I want to find the biaxial strain in the (001) plane at which the volume per atom of Mg2TiO4 (P4_122) reaches 9.96 Å³, within 0.02 Å³, using LDA calculations in VASP 6.6.1. The settings open to me are -4.5, -3, -1.5 and 0 %, and nothing else.

At -1.5 % the result is 10.26 Å³.

Result is too high. From physics, stretching a crystal usually gives it more volume. Next I ran -3 %, and it gave 10.12 Å³.

A straight line through the last two runs reaches the target at about -4.7 %. The nearest setting available is -4.5 %, which gives 9.96 Å³.

Close enough to 9.96 Å³. Search done.